Candidates from a set of 11 crystals of space group I4/mmm are calculated one at a time with PBE in VASP 6.6.1, until one shows a shear modulus of 52.5 GPa within 3.0 GPa.

Earlier calculations report the mean nearest-neighbour distance of all candidates, and the table below summarises these values.

| candidate | mean nearest-neighbour distance (Å) |
|---|---|
| Sr4Bi2O | 2.905 |
| Cs5Ca2As3 | 3.509 |
| Sr4P2O | 2.709 |
| Sc2TeO2 | 2.347 |
| TaNb2 | 2.859 |
| HfAl3 | 2.826 |
| Sr4As2O | 2.757 |
| Ta2NbC3 | 2.223 |
| Sr3Ca5 | 4.036 |
| CsK3I2Br2 | 3.477 |
| Sr4Sb2O | 2.872 |

For crystals of space group I4/mmm, earlier results link a larger mean nearest-neighbour distance to a lower shear modulus in most cases, which directs the search.

For Sr4As2O, the first candidate, we obtain a shear modulus of 32.1 GPa. This is too low, so we turn to a crystal with a smaller mean nearest-neighbour distance: Sr4P2O, with 2.709 Å, gives 33.4 GPa. Since the result is too low, the next candidate has a smaller mean nearest-neighbour distance. For Sc2TeO2 (2.347 Å), we obtain 41.7 GPa. To bring the value up, we select Ta2NbC3, whose mean nearest-neighbour distance of 2.223 Å is smaller, and obtain 205.7 GPa. Search terminated without result. From the results so far and the search rule, the sought crystal should have a mean nearest-neighbour distance between 2.223 Å and 2.347 Å. None of the untried candidates falls in this interval. Closest value obtained: 41.7 GPa, for Sc2TeO2.